At which biaxial strain in the (100) plane does the density of BaSrZr2O6 (Amm2) come to 5.945 g/cm³, within 0.020 g/cm³? Calculations with PBEsol in VASP are used to answer this. Only the following settings can be computed: -2, -1, 0, +1 and +2 %.

The first run, at +2 %, gives 5.643 g/cm³. So far the result is too low. It is known that stretching a crystal usually lowers its density. This points to 0 % as the next setting, and it gives 5.808 g/cm³.

The last two runs define a straight line that meets the target at about -1.7 %. Running at the nearest available setting, -2 %, gives 5.987 g/cm³. With the target bracketed by -2 % and 0 %, the next setting is -1 %. The result is 5.896 g/cm³. None of the available settings reaches 5.945 g/cm³ within the tolerance. The target lies between the results of the adjacent settings -2 % and -1 %, and -2 % is the closer of the two at 5.987 g/cm³. Linear interpolation gives an estimate of about -1.5 %.